**A target maximum zone-centre phonon frequency without LO shift among crystals that contain sodium**

For 13 crystals that contain sodium, PBEsol calculations in SIESTA 5.4.2 determine the maximum zone-centre phonon frequency without LO shift one crystal at a time until one matches 1818.91 cm⁻¹ within 30.00 cm⁻¹.

From earlier calculations, the volume per atom of every candidate is known:

```
candidate      structure  volume per atom (Å³)
NaHF2               R-3m                 12.07
NaAgO       half-Heusler                 14.63
KNaGa2Te4           I422                 29.64
NaMg2AlSe4         I-42m                 26.48
NaTlGeF6           F-43m                 16.10
NaZn3         Cu3Au type                 16.49
NaMg2AlTe4         I-42m                 33.95
Na2AgSbBr6         Fm-3m                 33.32
Na2PdF6            Fm-3m                 13.07
Na2WO4            spinel                 13.53
NaAuSe          P6_3/mmc                 22.68
NaGaSe2           I4/mcm                 22.53
NaO             P4_2/mmc                 16.17
```

For crystals that contain sodium, earlier results link a larger volume per atom to a lower maximum zone-centre phonon frequency without LO shift in most cases, and the choice of the next candidate follows this trend.

The search begins with NaGaSe2, which gives 279.19 cm⁻¹. That is too low, so the next candidate has a smaller volume per atom: NaHF2, at 12.07 Å³. It gives 1815.65 cm⁻¹. The result falls within the tolerance of the target, so this crystal is the one sought, found after two runs.